We searched for the biaxial strain in the (0001) plane that brings the mean nearest-neighbour distance of CdTiO3 (R-3) to 1.9435 Å within 0.0010 Å, using PBEsol in VASP. The calculations are limited to -2, -1, 0, +1 and +2 %.

At 0 %, the starting value is 1.9502 Å. −2 % is run next, because the value is too high and stretching a crystal usually moves its atoms apart. It gives 1.9370 Å. A straight line through the last two runs reaches the target near −1.0 %. The nearest available setting, −1 %, gives 1.9435 Å. The target, 1.9435 Å, is met within tolerance, and the search ends.